## A search of crystals that contain aluminium for a specified maximum zone-centre phonon frequency without LO shift

Among 11 crystals that contain aluminium, one is sought whose maximum zone-centre phonon frequency without LO shift equals 333.4 cm⁻¹ within 10.0 cm⁻¹. The candidates are calculated one after the other with WC in GPAW 26.7.0. The values of mean nearest-neighbour distance from earlier calculations are collected in the following table.

```
candidate	mean nearest-neighbour distance (Å)
AlB2AsP2 (I-4m2)	2.08
LiAl2Cu (Heusler)	2.60
AlInSbAs (Pmm2)	2.58
AlGaBiSb (P3m1)	2.69
LiAl2Pd (Heusler)	2.63
LaAlO3 (cubic perovskite)	2.05
AlGaB2As4 (P-42m)	2.21
AlP (zinc blende)	2.37
Al3Sn (Pm-3n)	2.78
Al4As3P (Amm2)	2.42
Ga3AlAs4 (P-43m)	2.46
```

Among crystals that contain aluminium, the maximum zone-centre phonon frequency without LO shift has in earlier results mostly fallen as the mean nearest-neighbour distance rises, and the search is guided accordingly.

1. Starting with LiAl2Pd, the calculated maximum zone-centre phonon frequency without LO shift is 432.0 cm⁻¹.
2. As the value exceeds the target, the next candidate should have a larger mean nearest-neighbour distance. This is Al3Sn, at 2.78 Å, which gives 330.5 cm⁻¹.

This lies within the tolerance, and the crystal is accordingly the one sought.